### Selecting among crystals that contain ruthenium by density of states near the Fermi level

The search asks which of 15 crystals that contain ruthenium has a density of states near the Fermi level of 1.05 states/eV per atom, within 0.04 states/eV per atom. The density of states near the Fermi level is calculated with WC in SIESTA, one candidate at a time. The crystal structures used here had already been relaxed with PBEsol before these calculations were run.

The table below gives the mean atomic mass of each candidate, which was already known before the search began.

```
candidate   structure  mean atomic mass (u)
KLaHfRuO6       F-43m                    55
Co2NiRu        P4/mmm                    69
RuRe             P3m1                   144
Mn3Ru3AsP2        P-6                    67
SrRu2PbO6       I-42m                    59
AlRu2W        Heusler                   103
Ti2CuRu        P4/mmm                    65
Al2CuRu        P4/mmm                    55
TaRuSn2O6       Fm-3m                    62
Nb2CuRu        P4/mmm                    88
Ru2N             R-3m                    72
La2AlRuO6      P4/mmm                    50
Zr2RuC       P6_3/mmc                    74
Ru6GeSn          R-3m                   100
Ni2CuRu           R3m                    71
```

For crystals that contain ruthenium, earlier results show that the mean atomic mass and the density of states near the Fermi level mostly rise together, with a higher mean atomic mass usually meaning a higher density of states near the Fermi level. This pattern guided which candidates were tried.

The search starts with Ru2N, whose density of states near the Fermi level comes out at 1.00 states/eV per atom.

The result is too low. A crystal with a higher mean atomic mass is chosen next, namely Zr2RuC, with 74 u, and the calculation gives 0.68 states/eV per atom.

Contrary to the rule of thumb, Zr2RuC took the value further from the target. The mean atomic mass evidently does not decide the outcome by itself, and the search goes on. Being below the target, this calls for a higher mean atomic mass. The next candidate is therefore Ru6GeSn, whose mean atomic mass of 100 u leads to 1.07 states/eV per atom.

This crystal is therefore the one the search was looking for, found after three runs.